Adjusting biaxial strain in its plane to reach a target mean nearest-neighbour distance in Bi3SbTe6 (single layer)

We want the biaxial strain in its plane at which Bi3SbTe6 (single layer) has a mean nearest-neighbour distance of 3.025 Å, with a tolerance of 0.003 Å. Each run is a PBEsol calculation in GPAW 26.7.0. The available settings are -3, -1.5, 0, +1.5 and +3 %. Values between them cannot be run.

The first run, at 0 %, gives 3.037 Å. The next run uses −3 % and gives 3.013 Å. This choice follows from two facts: the value so far is too high, and stretching a crystal usually moves its atoms apart.

The linear estimate from the last two runs is about −1.5 %. At −1.5 %, the nearest available setting, the result is 3.025 Å. The value is close enough to the target of 3.025 Å, so no further run is needed.